**Setting the volume per atom of Si3N4 (P31c) by adjustment of biaxial strain in the (0001) plane**

For Si3N4 (P31c), the biaxial strain in the (0001) plane is varied until the calculated volume per atom equals 10.470 Å³ within 0.020 Å³. All runs use SevenNet-0 in SevenNet. Calculations are available only at the following settings: -2.25, -1.5, -0.75 and 0 %.

The search begins at 0 %, which gives 10.671 Å³. With the result too high, the next setting is chosen on the side indicated by physics: stretching a crystal usually gives it more volume. The run at −1.5 % returns 10.457 Å³. This is within the tolerance of the target, and the search ends.